**Finding a crystal with a target effective hole mass among crystals that contain platinum**

Which of 9 crystals that contain platinum has an effective hole mass of 0.28 mₑ, within 0.05 mₑ? We answer this by calculating the effective hole mass with GLLB-SC in GPAW 26.7.0, one candidate after the other. The crystal structures were relaxed beforehand with rev-vdW-DF2, a different method from the one used for these values.

Earlier calculations have already provided the minimum direct gap of these candidates. They are listed here.

```
candidate,structure,minimum direct gap (eV)
PtSn2SeS5,P3m1,1.9
ZrPtS4,P-3m1,1.7
PtSn3Se8,C2/m,1.3
ZrPtSe2S2,Pm,1.0
PtSnSe3S,Pm,0.7
PdPtSe2S2,Pc,1.2
PtSnS4,P-3m1,1.9
PtSnSe3S,C2/m,1.0
PtAsF,P3m1,2.1
```

In earlier results for crystals that contain platinum, the effective hole mass has mostly been larger where the minimum direct gap is larger, so the minimum direct gap serves as a guide for picking candidates.

We start with PdPtSe2S2, which gives 0.70 mₑ.

Too high, so we choose a smaller minimum direct gap. The next candidate is PtSnSe3S (Pm) (0.7 eV), which gives 0.30 mₑ.

Since this matches 0.28 mₑ within the tolerance, the search ends with this crystal.